A target effective electron mass among crystals that contain zirconium

The aim of this search is to find which of 17 crystals that contain zirconium has an effective electron mass of 4.102 mₑ, within 0.100 mₑ. The effective electron mass is calculated with r2SCAN in VASP 6.6.1 for one candidate at a time. Earlier calculations give the band gap for each candidate, as shown in the following table.

```
candidate,band gap (eV)
CaZrO3 (Pnma),2.84
BaZrS3 (Pnma),1.35
ZrO2 (P2_1/c),4.13
ZrSi2O6 (C222),5.59
Sr2ZrSnO6 (P4/mcc),4.11
ZrSiO4 (Pmmm),1.95
Mg2ZrTiO6 (I4mm),3.47
Zr3HfS8 (Amm2),1.17
Ba2ZrPbO6 (Fm-3m),2.73
Zr2HfTiO8 (I-4),3.86
Zr3Si3N8 (C2),1.94
ZrPbBi2O6 (Pmm2),1.28
Sr3ZrTi2O9 (P4/mmm),2.24
RbKZrF6 (P-3m1),7.45
ZrHfPb2O6 (Amm2),3.12
Zr3HfSe2S6 (C2),0.49
BaZr2PbO6 (P4mm),3.66
```

For crystals that contain zirconium, it is known from earlier results that the band gap and the effective electron mass mostly rise together: those with a larger band gap tend to have a larger effective electron mass. This served as a guide in choosing.

Starting with Zr3HfSe2S6, the calculated effective electron mass is 0.232 mₑ. This is too low, so a crystal with a larger band gap is tried next: RbKZrF6, whose band gap is 7.45 eV. It gives 4.149 mₑ. This crystal is therefore the one that was sought, found after two runs.